Which of 9 crystals of space group R-3 has a band gap of 4.590 eV, within 0.100 eV? The band gap is calculated with r2SCAN in GPAW, one candidate at a time. Known values of the volume per atom, from earlier calculations, are listed for each candidate below.

| candidate | volume per atom (Å³) |
|---|---|
| SnPbB2O6 | 12.1 |
| NaSc2FeO6 | 11.5 |
| LiNbO3 | 11.2 |
| SrSnB2O6 | 11.9 |
| MnSnO3 | 12.1 |
| BaSnB2O6 | 12.9 |
| Li3SbS3 | 21.2 |
| LiPF6 | 10.7 |
| MgGeO3 | 9.7 |

In crystals of space group R-3, as earlier results show, the band gap mostly falls as the volume per atom rises: a larger volume per atom goes with a smaller band gap. This guides the search. The first calculation, for LiPF6, gives 9.049 eV. Since the value is too high, BaSnB2O6 is chosen next for its larger volume per atom, 12.9 Å³. It gives 4.638 eV. This crystal meets the target, which ends the search after two runs.